The aim here is to find the biaxial strain in the (0001) plane at which the mean nearest-neighbour distance of GaIn3Se3S (P3m1) reaches 2.584 Å within 0.003 Å, using r2SCAN+rVV10 calculations in the unnamed plane-wave code. Runs are available at -3, -1.5, 0, +1.5 and +3 % and at no other settings, which means the setting in question can only be one of these.

The first run, at +3 %, gives 2.599 Å. It is known that stretching a crystal usually moves its atoms apart. With the current value too high, this pointed the search toward +1.5 %, and the run there gave 2.584 Å. The result is within the tolerance of the target, which concludes the search.